Calculations at the PBEsol level in VASP were used to locate the biaxial strain in the (0001) plane at which Li2TaNbO6 (R-3) attains a volume per atom of 10.431 Å³, to within 0.030 Å³. Runs can be carried out only at -2.4, -1.2, 0, +1.2 and +2.4 %, with no intermediate settings.

We began at -2.4 %, which yields 10.254 Å³. With the current value too low, the choice of the next setting follows from the fact that stretching a crystal usually gives it more volume. Accordingly, 0 % is calculated next and yields 10.575 Å³. According to a linear estimate from the last two runs, the target is reached at about -1.1 %. At -1.2 %, the closest available setting, we find 10.414 Å³. With this result inside the tolerance, the search stops, having taken three runs in total.